**Locating the pressure at which ZrHf (Cmmm) reaches a set density of states near the Fermi level**

We search for the pressure that brings the density of states near the Fermi level of ZrHf (Cmmm) to 1.559 states/eV per atom, allowing 0.005 states/eV per atom, using PBE in VASP. We can run the calculation at 0, 1.5, 3 and 4.5 GPa, but not at any other setting.

We start at 0 GPa and obtain 1.631 states/eV per atom. Run one was made at the edge of the available settings. Its value was too high, which leaves settings on one side only. Setting 1.5 GPa comes next and gives 1.602 states/eV per atom. The value moved toward the target without reaching it. At 4.5 GPa, further on, the result is 1.546 states/eV per atom. The target lies between the results at 1.5 GPa and 4.5 GPa, so we run at 3 GPa, which lies between them. It gives 1.573 states/eV per atom. The search ends without a match. Settings 3 GPa and 4.5 GPa are neighbours, and their results enclose 1.559 states/eV per atom, yet both fall outside the tolerance. Closest is 4.5 GPa at 1.546 states/eV per atom. Linear interpolation puts the target near 3.8 GPa.